**Looking through crystals that contain oxygen for the right net spin moment per atom**

In this example we search 12 crystals that contain oxygen for one with a net spin moment per atom of 0.828 μB, within 0.020 μB. Each candidate's net spin moment per atom is calculated in turn with MS2 in VASP. Earlier calculations provide the following values of the mean nearest-neighbour distance for the candidates.

| candidate | structure | mean nearest-neighbour distance (Å) |
|---|---|---|
| TaRuPb2O6 | P4/mmm | 2.1235 |
| BaCrO3 | cubic perovskite | 2.1155 |
| BaFeO3 | cubic perovskite | 2.1177 |
| CrReO4 | P-43m | 1.8176 |
| Ba2NbRuO6 | P4/mmm | 2.1677 |
| BaSr2Ru3O9 | Cmmm | 2.1322 |
| Ba2MnTeO6 | Fm-3m | 2.1619 |
| Ba2MnMoO6 | Fm-3m | 2.1448 |
| SrRuO3 | cubic perovskite | 2.1370 |
| Ba2MnWO6 | Fm-3m | 2.1503 |
| PrO2 | fluorite | 2.3365 |
| VO | P-62m | 1.9685 |

Earlier results for crystals that contain oxygen show that those with a larger mean nearest-neighbour distance mostly have a smaller net spin moment per atom. We use this to guide our choice.

1. The first candidate is Ba2MnTeO6. Its net spin moment per atom comes out as 0.500 μB.
2. The result is below the target, so the next candidate should have a smaller mean nearest-neighbour distance. We choose VO, with 1.9685 Å, and get 0.546 μB.
3. That falls short of the target, so we choose a candidate with a smaller mean nearest-neighbour distance, namely CrReO4 at 1.8176 Å. The calculation gives 0.819 μB.

This is within the tolerance, so this crystal is the one we were looking for.